### A search among crystals that contain cadmium for a wanted value of effective electron mass

The question is which of 9 crystals that contain cadmium has an effective electron mass of 0.09 mₑ, within 0.01 mₑ. The effective electron mass was calculated for one candidate at a time, with LDA in GPAW 26.7.0. The geometries used here come from an earlier relaxation with r2SCAN.

For each candidate, the minimum direct gap from earlier calculations is as follows.

```
candidate,structure,minimum direct gap (eV)
ZnCd5SeS5,P2,0.8
Be5CdTe6,P31m,2.3
ZnCd3S4,Pm,1.0
CsCdAs3O6,R3,2.6
Mg2BeCd2HgS6,Pm,1.4
CsCdF3,cubic perovskite,4.2
Be3Cd3SeS5,P3m1,1.4
Zn2CdTe3,Cmc2_1,0.8
ScAlCdTe4,I-4,1.4
```

The choice of the next candidate is guided by earlier results for crystals that contain cadmium, in which a larger minimum direct gap mostly coincided with a larger effective electron mass.

The first candidate is CsCdAs3O6, with a calculated effective electron mass of 0.93 mₑ.

That is too high, so the next candidate should have a smaller minimum direct gap: ZnCd5SeS5, at 0.8 eV. It gave 0.09 mₑ.

That matches the target of 0.09 mₑ, so this crystal is the one looked for.